Among 12 crystals that contain zirconium, one is sought whose density of states near the Fermi level equals 0.590 states/eV per atom within 0.030 states/eV per atom. The candidates are calculated one after the other with PBEsol in GPAW. The values of mean nearest-neighbour distance from earlier calculations are collected in the following table.

\begin{tabular}{lr}
\hline
candidate & mean nearest-neighbour distance (Å) \\
\hline
Zr4AlCd (P-6m2) & 2.806 \\
Zr2Al (P6\_3/mmc) & 2.845 \\
ZrTaGe2 (Pmmm) & 2.687 \\
ZrCuSiP (P4/nmm) & 2.501 \\
ZrWSi (Ima2) & 2.610 \\
Zr3GaMo3Sn (R3) & 2.644 \\
ScZrGa2 (Pmmm) & 2.905 \\
Zr2TiNbN4 (Pmmm) & 2.197 \\
ZrIr (CsCl type) & 2.827 \\
ZrCuH6 (R-3m) & 1.852 \\
ZrSiGe2 (P-4m2) & 2.470 \\
ZrMn2Ru4Mo (R-3m) & 2.600 \\
\hline
\end{tabular}

Earlier results for crystals that contain zirconium show that those with a larger mean nearest-neighbour distance mostly have a higher density of states near the Fermi level. This guides the choice of candidates. Starting with Zr4AlCd, the calculated density of states near the Fermi level is 0.855 states/eV per atom. The result lies above the target. The next choice is therefore ZrCuSiP, whose mean nearest-neighbour distance of 2.501 Å is smaller. Its result is 0.153 states/eV per atom. A straight line through the last two results puts the target at a mean nearest-neighbour distance of about 2.691 Å. Of the crystals left, ZrTaGe2 comes nearest, with 2.687 Å. It gives 0.506 states/eV per atom. Since the required mean nearest-neighbour distance should lie between 2.687 Å and 2.806 Å, as the results and the guiding rule indicate, and since no untried candidate has a mean nearest-neighbour distance in that interval, the search closes without a result. The closest value found was ZrTaGe2's, 0.506 states/eV per atom.